**Dependence of the formation energy of TiPt3Si3Ge (Pm) on share of Pt replaced by Pd**

The share of Pt replaced by Pd at which the formation energy of TiPt3Si3Ge (Pm) reaches −0.534 eV/atom, within 0.003 eV/atom, is determined from PBEsol calculations performed with VASP. Calculations were restricted to 0, 33.3, 66.7 and 100 %.

An initial run at 100 % yields −0.526 eV/atom. The value from the first run at an extreme setting was found to be too high, which left settings on one side only. 33.3 % was taken next and gave −0.595 eV/atom. Since the target lies between the results at 33.3 % and 100 %, a run at 66.7 % is performed next, yielding −0.539 eV/atom. No setting meets the tolerance. The neighbouring settings 66.7 % and 100 % give results either side of the target of −0.534 eV/atom, but neither lies close enough. The nearer is 66.7 %, with −0.539 eV/atom, and a straight line between the two results reaches −0.534 eV/atom at about 80 %.